Worked exercise: using LDA in SIESTA, determine the biaxial strain in the (100) plane for which the band gap of Mg2CdO3 (C2/m) equals 2.136 eV to within 0.004 eV. Runs are available at -1.5, -0.75, 0, +0.75 and +1.5 % only, so the answer must be sought among these settings.

Starting at 0 %, the result is 2.087 eV. Too low so far. To learn which way the value moves, we add a run at +1.5 %, which yields 1.963 eV. The straight line through the last pair of points crosses the target at about −0.59 %, so the next run is at −0.75 %, the nearest setting. It yields 2.138 eV. That result is close enough to the target of 2.136 eV, and the search ends after three runs.